Target: a volume per atom of 11.91 Å³ (tolerance 0.03 Å³) for Ni3Pd (Fm-3m), adjusted through the pressure. Method: PET-OMat-S, UPET 0.3.1. Within this data set, the setting takes the values 0, 3, 6 and 12 GPa only.

The first run, at 6 GPa, gives 11.72 Å³. The result is too low. The side of the next step is fixed by the fact that pressure lowers the volume per atom, and the run at 3 GPa gave 11.89 Å³. This meets the target within the tolerance, so the search terminates.